# A search among crystals that contain tellurium for a specified maximum zone-centre phonon frequency without LO shift

Which of 8 crystals that contain tellurium has a maximum zone-centre phonon frequency without LO shift of 174.03 cm⁻¹, within 20.00 cm⁻¹? The maximum zone-centre phonon frequency without LO shift is calculated for one candidate at a time with SevenNet-l3i5 in SevenNet.

The table below lists the volume per atom of each candidate, taken from previous calculations.

| candidate | volume per atom (Å³) |
|---|---|
| MgZnCd2Te4 (P3m1) | 34.3 |
| Zn4TeSe3 (P3m1) | 25.2 |
| ZnHgTeSe (P3m1) | 30.1 |
| Cd3TeC (Pmmm) | 24.0 |
| Zn4HgTe2Se3 (R3m) | 27.3 |
| MgGe2TeO6 (Fm-3m) | 11.9 |
| Ba3Zr2Te7 (I4/mmm) | 37.3 |
| TiPbTeO2 (P4mm) | 20.1 |

In earlier results for crystals that contain tellurium, the volume per atom and the maximum zone-centre phonon frequency without LO shift mostly move in opposite directions, so that a larger volume per atom tends to accompany a lower maximum zone-centre phonon frequency without LO shift. This informs the choice of candidate. Zn4HgTe2Se3 is calculated first. Its maximum zone-centre phonon frequency without LO shift is 201.79 cm⁻¹. Since the value exceeds the target, the next candidate has a larger volume per atom. This is ZnHgTeSe (30.1 Å³), which yields 180.40 cm⁻¹. This is the crystal that was sought, and the search ends here.